Task: among 9 crystals that contain lithium, identify one whose isotopically pure lattice thermal conductivity at 300 K is 12.0 W/(m K) to within 0.4 W/(m K). The isotopically pure lattice thermal conductivity at 300 K is obtained with PET-OMAD-S calculations in UPET 0.3.1, one crystal at a time.

We begin with the transverse speed of sound of each candidate, known from earlier calculations.

```
candidate             transverse speed of sound (km/s)
KLiTe (P4/nmm)                                   1.914
CsLiTe (P4/nmm)                                  1.343
LiZnP (half-Heusler)                             3.792
Li2MoO4 (spinel)                                 3.364
KLiCdTe2 (I-4m2)                                 1.298
CsLiS (P4/nmm)                                   2.037
LiNbO3 (R3c)                                     3.823
KLiZnTe2 (I-4m2)                                 1.563
Li2O (antifluorite)                              5.794
```

Among crystals that contain lithium, a higher transverse speed of sound has mostly gone with a higher isotopically pure lattice thermal conductivity at 300 K in earlier results, and we use this to choose.

Candidate 1 is CsLiTe, with an isotopically pure lattice thermal conductivity at 300 K of 1.0 W/(m K).

Below target, so the next candidate has a higher transverse speed of sound. This is LiNbO3, at 3.823 km/s, giving 4.2 W/(m K).

The result is too low, so a crystal with a higher transverse speed of sound comes next: Li2O, with a transverse speed of sound of 5.794 km/s. It gives 18.4 W/(m K).

Result: no crystal found. On the evidence so far and the rule behind the search, the transverse speed of sound of the crystal sought is expected to lie between 3.823 km/s and 5.794 km/s. The remaining candidates all fall outside this range. For reference, the closest value was 18.4 W/(m K), obtained for Li2O.